So we have 10 crystals of space group P6_222 to pick from. Target formation energy: −0.506 eV/atom, tolerance 0.100 eV/atom. Calculations are LDA in GPAW, one crystal at a time. First, the mean nearest-neighbour distance of each candidate. These come from earlier calculations.

| candidate | mean nearest-neighbour distance (Å) |
|---|---|
| WSi2 | 2.5483 |
| GeO2 | 1.7389 |
| SnO2 | 1.9066 |
| TiO2 | 1.7938 |
| SiO2 | 1.6142 |
| MoSi2 | 2.5387 |
| WAs2 | 2.6823 |
| CO2 | 1.3760 |
| WGe2 | 2.6246 |
| TaSi2 | 2.5517 |

We look at earlier results for crystals of space group P6_222. Those with a larger mean nearest-neighbour distance mostly show a higher formation energy. So we choose with that in mind.

1. Start with SnO2. It comes out at −1.481 eV/atom.
2. The value is too low, so we move to a larger mean nearest-neighbour distance. We take MoSi2 (2.5387 Å) and get −0.552 eV/atom.

That matches −0.506 eV/atom. This is the one. It took two runs.